Here is the search for a minimum direct gap of 1.425 eV, within 0.040 eV, among 10 crystals of three elements. Each candidate was calculated in turn with PBE+D3(BJ) in SIESTA. These calculations start from structures that had already been relaxed with r2SCAN+D3(BJ). Each candidate's mean atomic mass was known in advance:

| candidate | structure | mean atomic mass (u) |
|---|---|---|
| Al3Ga5Se8 | P3m1 | 66.33 |
| Sn2SeS3 | C2/m | 68.76 |
| AlBN2 | Imm2 | 16.45 |
| Sb2Te2Se | R3m | 115.54 |
| In8Se5S3 | Cm | 88.10 |
| AsPTe3 | C2/m | 97.74 |
| In4Se3S | Cm | 91.03 |
| Ga8Se5S3 | Cm | 65.55 |
| MgSn5O6 | P4mm | 59.49 |
| Al8Se5S3 | Cm | 44.18 |

Among crystals of three elements, a higher mean atomic mass has mostly gone with a smaller minimum direct gap in earlier results. That steered which candidate I picked next.

First up was AlBN2, with a result of 2.725 eV.

To bring the value down, I chose Al3Ga5Se8, with a higher mean atomic mass of 66.33 u, and it gave 1.383 eV.

Drawing a straight line through the last two points suggests a mean atomic mass of roughly 64.77 u. The closest remaining candidate is Ga8Se5S3, at 65.55 u, which gave 1.317 eV.

The result for Ga8Se5S3 moved away from the target, against the rule of thumb, so the mean atomic mass is clearly not all that counts. To bring the value up, I chose MgSn5O6, with a lower mean atomic mass of 59.49 u, and it gave 1.409 eV.

Since this is within the tolerance, this crystal is the answer, found after four runs.